Sought: which of 13 crystals that contain sulfur has a maximum atomic spin moment of 7.0 μB, within 0.2 μB. The maximum atomic spin moment is calculated with PBE+U in VASP, one candidate at a time. Values of volume per atom from earlier calculations are given for each candidate in the table below.

```
candidate              volume per atom (Å³)
Gd6MgSi2S14 (P3)                      21.52
NaCrS2O8 (C2/m)                       12.84
Mn2WSO7 (P2_1)                        15.43
Eu6Zr2Hf3S16 (I4/mmm)                 24.98
CrCuSO5 (C2/m)                        12.61
Ba4Ni6SO16 (Fmm2)                     17.38
Mn2FeSO7 (Cm)                         12.65
BaGd2S4 (Pnma)                        26.64
MnCu2S3O9 (P-1)                       15.40
VSO5 (Pnma)                           12.37
Mn3SO6 (R3)                           10.46
Cr2SO6 (P4_2/mnm)                      9.34
CrBiS2O8 (Aem2)                       14.02
```

The choice was guided by earlier results for crystals that contain sulfur: where the volume per atom is larger, the maximum atomic spin moment is mostly larger as well. The first candidate is CrBiS2O8, with a maximum atomic spin moment of 1.3 μB. Too low. Next comes BaGd2S4, whose volume per atom is larger (26.64 Å³). Result: 6.9 μB. The crystal sought has been found.